At what pressure does the volume per atom of CdS (zinc blende) come to 24.567 Å³, within 0.070 Å³? This is settled by calculations with PET-MAD-S 1.6 in UPET. Calculations are available only at 0, 1, 2 and 4 GPa.

At 0 GPa, the first run yields 25.358 Å³.

Since pressure lowers the volume per atom and the present value is too high, 2 GPa is the natural next setting. It yields 24.579 Å³. This lies within the tolerance, and the search ends after two runs.